We determine the pressure at which the minimum direct gap of W3MoSe8 (Pmm2) reaches 0.861 eV within 0.010 eV, using PBE+D3(BJ) calculations in VASP 6.6.1. Runs are available at 0, 1.5, 3 and 6 GPa and at no intermediate values.

We start at 0 GPa and obtain 1.050 eV. An initial calculation at the limit of the range gave a value above the target. Only settings in one direction are therefore left, and 1.5 GPa follows with 0.991 eV.

Next comes 6 GPa, the setting closest to the linear estimate of about 4.8 GPa. It gives 0.856 eV. The result agrees with the target of 0.861 eV within the tolerance, and the search is complete.

The complete sequence of calculations is summarized in the following table, in order of execution.

| pressure (GPa) | minimum direct gap (eV) |
|---|---|
| 0 | 1.050 |
| 1.5 | 0.991 |
| 6 | 0.856 |